## Share of Lu replaced by Sc as a control on the lattice parameter a of LuOs2 (P6_3/mmc)

At which share of Lu replaced by Sc would the lattice parameter a of LuOs2 (P6_3/mmc) come to 5.186 Å, within 0.004 Å? We answered this with PBE runs in CP2K 2026.2. The search was limited to the settings for which runs were possible, namely 0, 25, 50, 75 and 100 %.

The search began at 50 %, with a result of 5.220 Å.

As the value was too high and the direction unclear, we made a second run at 100 %. The result was 5.187 Å. That result lay close enough to the target of 5.186 Å, so no further runs were made.